# Finding the strain along [0001] under uniaxial stress at which MgZnO2 (P3m1) reaches the wanted c-axis lattice thermal conductivity at 300 K

My goal was a c-axis lattice thermal conductivity at 300 K of 31.3 W/(m K) for MgZnO2 (P3m1), within 0.1 W/(m K), by adjusting the strain along [0001] under uniaxial stress. I did the calculations in VASP at the PBEsol level. Of all the settings, only 0, +1.5, +3 and +4.5 % are open to me for runs.

I began with 0 %, which gave 32.9 W/(m K). The value from my first run was too high, and that run had used the last setting available in that direction. That left one side only, so I tried +1.5 % and got 31.9 W/(m K).

Following a straight line through the last two results, I expected the target near +2.4 %. So I tried +3 %, the nearest setting, and got 31.3 W/(m K). So +3 % is the answer, with 31.3 W/(m K). I needed three runs to get there.